## The biaxial strain in the (010) plane required for a set minimum direct gap in SnPbF4 (C222_1)

For SnPbF4 (C222_1), the minimum direct gap depends on the biaxial strain in the (010) plane. Using SCAN in VASP 6.6.1, we search for the biaxial strain in the (010) plane that gives 3.406 eV, within 0.007 eV. All structures had been relaxed with r2SCAN before these calculations were made. Consider only -2, -1, 0, +1 and +2 %, since runs at any other setting are not possible here.

The first run, at −1 %, gives 3.436 eV. The value is above the target, and a single point gives no direction. We therefore try −2 %, which gives 3.408 eV. Since this agrees with the target 3.406 eV within the tolerance, the search stops here.